# A screen of films with (11-20) faces by ionisation energy

The target is an ionisation energy of 3.896 eV, within 0.080 eV. There are 14 films with (11-20) faces to choose from. Candidates are calculated one by one, using PBEsol in VASP 6.6.1. The geometries were not relaxed in this step. They had been relaxed with r2SCAN before. We start from known values. Earlier calculations give the band gap of all candidates, listed here.

| candidate | crystal structure | film | band gap (eV) |
|---|---|---|---|
| SrGaSiH(11-20) | P3m1 | 8.4 Å | 0.5 |
| PbSbAsO6(11-20) | P312 | 7.8 Å | 2.6 |
| B2PN(11-20) | R3m | 8.6 Å | 0.2 |
| Cd3Hg2Se2S3(11-20) | R3m | 8.6 Å | 1.1 |
| Ga2SbAs(11-20) | P3m1 | 10.6 Å | 0.8 |
| ScInN2(11-20) | P3m1 | 8.9 Å | 1.2 |
| Si5Sn(11-20) | P3m1 | 8.0 Å, H-capped | 1.1 |
| AlBPN(11-20) | P3m1 | 11.1 Å | 1.5 |
| CdSiSbN(11-20) | P3m1 | 7.8 Å | 1.0 |
| MgO(11-20) | wurtzite | 9.9 Å | 3.1 |
| AlGa2In2Sb5(11-20) | R3m | 9.0 Å | 0.7 |
| InGaZnO4(11-20) | R3m | 8.2 Å | 1.4 |
| Ge2SnTe2Se(11-20) | P3m1 | 6.3 Å | 0.7 |
| BaCd2P2(11-20) | P-3m1 | 8.9 Å | 0.7 |

Earlier results for films with (11-20) faces show a trend. Those with a larger band gap mostly have a higher ionisation energy. This guides the choice.

Si5Sn(11-20) is calculated first. The result is 4.655 eV.

This lies above the target. A smaller band gap should help. SrGaSiH(11-20) is taken next, with a band gap of 0.5 eV. The result is 3.915 eV.

The search ends here. This crystal is the one sought.